Which of 11 crystals of three elements has an effective hole mass of 0.928 mₑ, within 0.070 mₑ? Candidates are calculated one at a time with r2SCAN+D3(BJ) in the unnamed code. Minimum direct gaps for each candidate, from earlier calculations:

| candidate | minimum direct gap (eV) |
|---|---|
| H8Se3C16 (P2_12_12_1) | 2.910 |
| Ga2SbBr (Cm) | 0.970 |
| HfSiS4 (I4_1/amd) | 2.244 |
| MgH6C2 (P2_1/c) | 4.155 |
| Bi4Sb2Te9 (C2/m) | 0.604 |
| ZnSnSe2 (R3m) | 0.854 |
| Si3CO8 (C2/m) | 3.674 |
| Sc3InN4 (P-6m2) | 1.752 |
| SiGeS4 (I4_1/a) | 1.748 |
| BiTeS2 (C2) | 0.940 |
| H2Se6C7 (P-1) | 1.100 |

Earlier results for crystals of three elements show that those with a larger minimum direct gap mostly have a larger effective hole mass. This guides the choice among the candidates.

The search starts with ZnSnSe2, whose effective hole mass comes out at 0.379 mₑ.

Since this falls short, a candidate with a larger minimum direct gap is chosen: SiGeS4 (1.748 eV), which returns 0.939 mₑ.

Close enough to 0.928 mₑ. This crystal is the one, found after two runs.